The thickness of a film with (001) faces is varied for Na3SbS4 (I-43m). The aim is a band gap of 2.69 eV, with a tolerance of 0.01 eV. VASP computes each run with r2SCAN. We can run the calculation at 7.1, 10.7, 14.2 and 17.8 Å, and at no other setting.

First run: at 10.7 Å, the value is 2.58 eV. This is too low. One run does not show which way to go. A second run at 14.2 Å gives 2.56 eV.

Wrong direction. The next run is at 7.1 Å, on the other side. It returns 2.70 eV. That lies within the tolerance. The search took three runs.

All runs from the steps above are collected below in the order in which they were made.

```json
[
  {"thickness (Å)": 10.7, "band gap (eV)": 2.58},
  {"thickness (Å)": 14.2, "band gap (eV)": 2.56},
  {"thickness (Å)": 7.1, "band gap (eV)": 2.70}
]
```